# A survey of crystals that contain bismuth for a chosen minimum direct gap

The question here is which of 11 crystals that contain bismuth has a minimum direct gap of 3.2 eV, within 0.1 eV, with the minimum direct gap calculated for one candidate at a time at the HSE06 level in VASP. The crystal structures used here had previously been relaxed with PBEsol.

The following table records the mean atomic mass, already known for every candidate.

```
candidate  structure  mean atomic mass (u)
Al3BiO6           R3                 38.59
GaBiO3      P6_3/mmc                 65.34
Li3Bi          Fm-3m                 57.45
Mg3BiH3        Pm-3m                 40.70
KTi2BiO6       I-42m                 43.98
Bi2SO2        I4/mmm                 96.40
Li2BiAsO6         R3                 39.38
Al5BiSb4         R3m                 83.09
Li3Bi       P6_3/mmc                 57.45
RbBiTe2     P6_3/mmc                137.41
NaZr2BiO6     P4/mmm                 51.04
```

For crystals that contain bismuth, earlier results show that the mean atomic mass and the minimum direct gap mostly move in opposite directions, with a higher mean atomic mass usually coinciding with a smaller minimum direct gap, and the search made use of this.

Al3BiO6 is taken as the first candidate and yields 4.0 eV.

Because the last value is too high, GaBiO3 is chosen next for its higher mean atomic mass of 65.34 u, yielding 3.0 eV.

As the result falls short of the target, the search turns to a crystal with a lower mean atomic mass, namely Li3Bi (Fm-3m) (57.45 u), and obtains 1.7 eV.

The result for Li3Bi (Fm-3m) has moved away from the target, contrary to the rule of thumb, so the mean atomic mass is evidently not all that matters. Because the last value is too low, Li2BiAsO6 is chosen next for its lower mean atomic mass of 39.38 u, yielding 3.2 eV.

This crystal is therefore the one that was sought, and the search ended there.